HfO2 (P4_2/nmc): adjusting pressure to reach a set density

We looked for the pressure at which HfO2 (P4_2/nmc) has a density of 10.8 g/cm³, to within 0.1 g/cm³, using PET-OMat-S in UPET. Only the settings 0, 2, 4 and 8 GPa were available for the runs.

At 4 GPa, the first calculation gave 10.6 g/cm³.

Because pressure raises the density and the last result was too low, the next setting followed directly: 8 GPa. Its run gave 10.8 g/cm³.

That result met the target of 10.8 g/cm³, and no further runs were made.